Dependence of the volume per atom of AlGa4P4N (R3m) on the biaxial strain in the (0001) plane and choice of a working point

We look for the biaxial strain in the (0001) plane that brings the volume per atom of AlGa4P4N (R3m) to 18.735 Å³ within 0.060 Å³, calculating with PET-OMat-S in UPET. Within this protocol, a run can be made at each of -4.5, -3, -1.5 and 0 %, and at no setting outside this list.

At -4.5 %, the starting point, the calculation gives 17.444 Å³. The present result is too low, and stretching a crystal usually gives it more volume. This points to -3 % as the next setting. There the value comes out at 17.863 Å³.

A linear estimate from the last two points puts the target near +0.1 %, so the run is made at 0 %, the closest setting available, and gives 18.729 Å³. This value satisfies the tolerance, so the protocol stops at this point.